Among 11 crystals that contain indium, I searched for the one whose band gap is 0.913 eV, with a tolerance of 0.070 eV. I calculated the band gap for each candidate in turn using LAK in VASP 6.6.1. The atomic positions and cell shapes come from a relaxation that I had done before with r2SCAN.

I started from the known mean atomic mass of the candidates, listed below.

```
candidate      structure  mean atomic mass (u)
InCu3AgBi          P-6m2                   104
GaInSb2           Pmn2_1                   107
In2Se2S               Cm                    84
Ga2InAu2        P6_3/mmc                   130
Sr4AlIn3Sn4         P3m1                   100
MgInAsSe             R3m                    73
Sc2Al2Ga2InN7       Imm2                    35
Lu2Sc2Ga2InN7       Imm2                    57
Sc2In2P3F3            C2                    47
YAl2InAs4         P4/mmm                    70
Hf5InN6             C2/m                    91
```

I chose the next candidate based on earlier results for crystals that contain indium, where a higher mean atomic mass usually comes with a smaller band gap.

1. I started with Hf5InN6, which gave 0.000 eV.
2. This was too low, so I chose a crystal with a lower mean atomic mass next: Lu2Sc2Ga2InN7, whose mean atomic mass is 57 u. It gave 1.694 eV.
3. From a linear estimate based on the last two results, the target should lie near a mean atomic mass of 73 u. The closest remaining candidate was MgInAsSe, at 73 u, which gave 1.407 eV.
4. The value was too high. I therefore picked In2Se2S, with a higher mean atomic mass of 84 u, and got 0.970 eV.

This crystal matches the target of 0.913 eV within the tolerance, which ended my search.